## The biaxial strain in the (111) plane at which MgSe (rock salt) reaches a given maximum zone-centre phonon frequency without LO shift

This part of the data set asks at which biaxial strain in the (111) plane the maximum zone-centre phonon frequency without LO shift of MgSe (rock salt) reaches 181.4 cm⁻¹, within 1.0 cm⁻¹. The answer comes from calculations with PBEsol in VASP 6.6.1. The data set contains runs for -1.2, 0, +1.2 and +2.4 %, and for no other settings.

Starting at 0 %, the calculation gives 190.5 cm⁻¹. This is too high. With one run it is not yet clear which way to go, so a second run is made at -1.2 %. It gives 200.5 cm⁻¹. The last two runs define a straight line that meets the target at about +1.1 %. The nearest setting available is +1.2 %, where the calculation gives 180.8 cm⁻¹. That lies close enough to the target of 181.4 cm⁻¹, so no further runs are needed.

The table below lists all of the runs described above, in the order in which they were made.

\begin{tabular}{lr}
\hline
strain (\%) & max. phonon at Γ, no LO shift (cm⁻¹) \\
\hline
0 & 190.5 \\
-1.2 & 200.5 \\
1.2 & 180.8 \\
\hline
\end{tabular}